Finding the biaxial strain in the (001) plane that gives CuAgS (Cmcm) a chosen volume per atom

Task: find the biaxial strain in the (001) plane at which CuAgS (Cmcm) has a volume per atom of 18.926 Å³, give or take 0.040 Å³. Each run uses PET-OMat-S in UPET. Only a fixed set of settings is allowed: -1.5, 0, +1.5 and +3 %.

We start at +1.5 %. The result is 19.236 Å³. The current value is too high. It is known that stretching a crystal usually gives it more volume. This points towards −1.5 %, which gives 18.644 Å³. On a straight line through the last two results, the target lies at about −0.1 %. At 0 %, the nearest available setting, we get 18.914 Å³. This is within the tolerance, so the search ends.